**Finding the share of Cl replaced by Br at which CsMgCl3 (R-3m) reaches a chosen lattice parameter c**

For CsMgCl3 (R-3m), the question is what share of Cl replaced by Br gives a lattice parameter c of 27.1377 Å, within 0.0700 Å. Runs at different settings were calculated in VASP 6.6.1 with PBEsol. It should be kept in mind that runs are possible only at 0, 11.1, 55.6, 77.8 and 100 %.

Starting at 77.8 %, the calculated value is 28.3014 Å. Because the result is too high and the direction is not yet known, a second run is made at 100 %. This gives 28.5711 Å. The result is further from the target than before. The next run is therefore at 55.6 %, on the other side, and gives 27.7954 Å. From the last two runs, a straight line would reach the target near 18 %. Since the nearest available setting is 11.1 %, the next run uses it and gives 27.0892 Å. With this value inside the tolerance, the search is finished.